## Candidates among films with (110) faces for a required electron affinity

Among 10 films with (110) faces, a crystal with an electron affinity of 4.77 eV (tolerance 0.10 eV) is sought. Candidates are calculated one after the other with LDA using GPAW.

The table below lists the candidates together with their band gap, as obtained in earlier calculations.

\begin{tabular}{lrrr}
\hline
candidate & crystal structure & film & band gap (eV) \\
\hline
CsCl(110) & CsCl type & 16.8 Å & 4.583 \\
ZnSnSb2(110) & I-42d & 4.4 Å & 0.441 \\
ZnSnP2(110) & I-42d & 7.9 Å & 0.557 \\
GaSb(110) & zinc blende & 4.3 Å & 0.968 \\
KNaH2(110) & P4/mmm & 12.8 Å & 2.354 \\
InAs(110) & zinc blende & 6.4 Å & 0.276 \\
Ga2S3(110) & Imm2 & 13.7 Å & 2.144 \\
ZnSe(110) & zinc blende & 7.9 Å & 1.881 \\
ZnTe(110) & zinc blende & 6.4 Å & 1.305 \\
SrO(110) & rock salt & 5.4 Å & 1.051 \\
\hline
\end{tabular}

Among films with (110) faces, those with a larger band gap have mostly been found to have a smaller electron affinity. The choice is guided accordingly. The search is begun with GaSb(110), for which 3.86 eV is obtained. The value falls short of the target. Next, InAs(110) is chosen for its smaller band gap (0.276 eV), and 4.81 eV is obtained. This is the crystal that was sought, and the search ends after two runs.